### Exercise: finding a wanted ionisation energy among films that contain silicon

Our target is an ionisation energy of 5.9 eV, with a tolerance of 0.2 eV. The candidates are 9 films that contain silicon. We compute their ionisation energies one by one with PBEsol+D3(BJ) in GPAW. The crystal structures were relaxed beforehand with PBE. Earlier calculations provide one number per candidate, the band gap. The table shows them.

| candidate | crystal structure | film | band gap (eV) |
|---|---|---|---|
| SiC(10-10) | P6_3mc | 10.7 Å, H-capped | 2.527 |
| MgSiO3(001) | C2/c | 5.0 Å | 3.135 |
| SiPbC2(11-20) | R3m | 6.8 Å | 0.188 |
| SiGeO4(100) | P-42_1m | 8.7 Å | 2.735 |
| Si2SO3(100) | – | 8 Å, S at the surface | 0.587 |
| ZnSiN2(11-20) | R3m | 9.2 Å | 1.123 |
| SnSiO4(010) | Cmmm | 13.0 Å | 1.356 |
| SiS2(110) | I-42d | 14.0 Å | 2.439 |
| SiO2(0001) | P3_221 | 9.2 Å | 3.611 |

We can use a trend found in earlier results for films that contain silicon. In these crystals, the ionisation energy is mostly higher where the band gap is larger. That guides our choice.

First we take SiC(10-10). Its ionisation energy is 4.9 eV.

This is too low. So we choose a crystal with a larger band gap: MgSiO3(001), with 3.135 eV. It gives 5.8 eV.

This is within the tolerance. So this crystal is the one we were looking for.